**Which of the crystals that contain indium has the wanted density of states near the Fermi level**

The question was which of 9 crystals that contain indium reaches a density of states near the Fermi level of 0.463 states/eV per atom within 0.006 states/eV per atom, and we answered it by calculating one candidate at a time with RPBE in SIESTA.

From earlier calculations, the candidates have the following values of volume per atom.

```
candidate	structure	volume per atom (Å³)
InCuPd	P3m1	17.04
GaInTe2	P4/mmm	30.25
InCuAg2	P3m1	18.90
GaInSe2	P4/mmm	25.27
LaAlInAu3	P2/m	22.27
InNi2Sb	Pmn2_1	17.55
InS	rock salt	24.32
GaInS2	P4/mmm	21.85
La2InRh2	P4/mbm	24.38
```

In earlier results for crystals that contain indium, the density of states near the Fermi level was mostly higher where the volume per atom was larger. The search uses this as a guide.

1. A first calculation for GaInTe2 yields a density of states near the Fermi level of 0.502 states/eV per atom.
2. Since the result is too high, we chose GaInSe2, whose volume per atom is smaller at 25.27 Å³, and obtained 0.464 states/eV per atom.

That is close enough to the target, 0.463 states/eV per atom, and the search ends with this crystal after two runs.